Search over biaxial strain in the (001) plane for a set band gap of Cd6HgPbSe8 (Pm)

Cd6HgPbSe8 (Pm): which biaxial strain in the (001) plane gives a band gap of 0.74 eV, to within 0.01 eV? Calculations with HSE06@PBE in GPAW should answer this. Geometries: taken from a prior relaxation with PBEsol. Only 0, +0.5, +1 and +1.5 % can be run, and nothing else is available.

The first calculation, at 0 %, comes out at 0.88 eV. An end setting was used first and its value is too high. Only one side is left to search, and +0.5 % comes next, with 0.83 eV. A straight line through the last two runs reaches the target at about +1.40 %. Nearest available setting is +1.5 %, which gives 0.74 eV. Inside the tolerance, so search finished. Total: three runs.